### How the biaxial strain in its plane was adjusted to set the mean nearest-neighbour distance of ZrHfSe2S2 (single layer)

Our goal was a mean nearest-neighbour distance of 2.604 Å, within 0.001 Å, for ZrHfSe2S2 (single layer). The question was which biaxial strain in its plane gave this, and we found out by calculation with PBE in VASP 6.6.1. We restricted ourselves to -1, 0, +1 and +2 %, because no calculations could be carried out at any other setting.

As a starting point we chose +1 %. The result was 2.612 Å. At this point the value was too high. We knew that stretching a crystal usually moves its atoms apart, so we chose 0 % as the next setting, on the side that this pointed to. It gave 2.604 Å. That met the target: at 0 % the value was 2.604 Å. We needed two runs in total to reach 2.604 Å.